A computational search of crystals that contain niobium for a specified formation energy

The formation energy is to be calculated, candidate by candidate, for 9 crystals that contain niobium until one matches −0.665 eV/atom within 0.100 eV/atom. All runs use r2SCAN in VASP 6.6.1.

For each candidate, the volume per atom is known from earlier calculations and is listed below.

| candidate | structure | volume per atom (Å³) |
|---|---|---|
| TaNbC2 | P2/m | 11.20 |
| TiNbSiGe | Cmm2 | 15.80 |
| NbInPb2O6 | P4/mmm | 13.88 |
| NbSbC2 | P6_3mc | 19.52 |
| BaCaZrNbO6 | Amm2 | 13.90 |
| TaNbAs2 | Pc | 17.48 |
| Ba2SrCaNb4O12 | I4/mmm | 13.37 |
| TiTaNb2O8 | Pmmm | 11.56 |
| Nb4WMo3 | I4/mmm | 16.72 |

Prior data on crystals that contain niobium link a larger volume per atom with a higher formation energy in most cases. This relation directs the search.

First, BaCaZrNbO6 is calculated, yielding −3.324 eV/atom. This is too low, so a crystal with a larger volume per atom follows: NbSbC2, with 19.52 Å³. It gives 0.584 eV/atom. Drawing a straight line through the last two results suggests a volume per atom near 17.72 Å³. The nearest remaining candidate is TaNbAs2 (17.48 Å³), giving −0.717 eV/atom. After three runs, this crystal is identified as the one sought.